At which share of Ge replaced by Si does the shear modulus of Ge (diamond) come to 61.3 GPa, within 0.5 GPa? This is answered by PBEsol calculations carried out in VASP. Results can be obtained at 0, 12.5, 50, 87.5 and 100 % and at no intermediate or additional settings.

A first run is made at 50 %, giving 57.4 GPa. The value is too low. To find which way to go, a run at 100 % is made, giving 61.6 GPa. The search ends at 100 %, where 61.6 GPa is obtained, meeting the target of 61.3 GPa after two runs. Interpolating between the runs, a value of exactly 61.3 GPa is expected at about 96.4 %.